### Sifting through crystals of space group R3m that contain phosphorus in pursuit of a given estimated Vickers hardness

Here the search runs over 12 crystals of space group R3m that contain phosphorus: the aim is an estimated Vickers hardness of 5.41 GPa, within 0.10 GPa, and each candidate is calculated on its own with PET-OMat-S in UPET.

For each candidate, the bulk modulus has already been calculated. Those values are as follows.

| candidate | bulk modulus (GPa) |
|---|---|
| Al4As3P | 70.9 |
| Al5As2P3 | 75.5 |
| AlB3As2P2 | 107.2 |
| AlIn4P2N3 | 87.6 |
| Al5As3P2 | 72.8 |
| Al7Sb2As2P3 | 64.2 |
| Ga2In3As3P2 | 54.8 |
| Al3Ga2As4P | 66.7 |
| In4SbAs2P | 45.3 |
| Al3GaInP5 | 75.5 |
| In4As2PN | 58.1 |
| Ga7Sb6P | 46.5 |

Looking at earlier results for crystals of space group R3m that contain phosphorus, a higher bulk modulus generally comes with a higher estimated Vickers hardness. This trend, limited to crystals of space group R3m that contain phosphorus, shapes the search. First up is AlB3As2P2: its estimated Vickers hardness comes out at 9.76 GPa. That is too high, so the next candidate should have a lower bulk modulus: In4As2PN, with 58.1 GPa. It gives 3.99 GPa. Joining the last two results with a straight line gives a bulk modulus of about 70.2 GPa for the target, and among the remaining crystals Al4As3P (70.9 GPa) lies nearest. Its result is 6.18 GPa. A straight line through the last two results puts the target at a bulk modulus of about 66.4 GPa. The nearest of the remaining candidates is Al3Ga2As4P, at 66.7 GPa, and it gives 6.16 GPa. Too high, so we turn to a lower bulk modulus, choosing Al7Sb2As2P3 (64.2 GPa), which gives 5.44 GPa. This is the crystal being sought, so the search ends here.